Setting strain along [110] under uniaxial stress for a target basal-plane lattice thermal conductivity at 300 K in ZrO2 (P4_2/nmc)

Which strain along [110] under uniaxial stress gives ZrO2 (P4_2/nmc) a basal-plane lattice thermal conductivity at 300 K of 4.0 W/(m K)? The tolerance is 0.1 W/(m K). Runs with PBEsol in Quantum ESPRESSO 7.5 settle this. Runs are available only at the following settings: 0, +1, +2 and +3 %.

A first calculation at 0 % yields 6.2 W/(m K).

The opening run used the extreme setting at one end. Its value lay above the target. The remaining candidates all lie on one side of it. Of these, +2 % comes next. It yields 4.8 W/(m K).

A straight line through the two latest points reaches the target at roughly +3.1 %. The setting +3 % comes closest. The run there gives 4.0 W/(m K).

This is close enough to the target. No further runs are needed.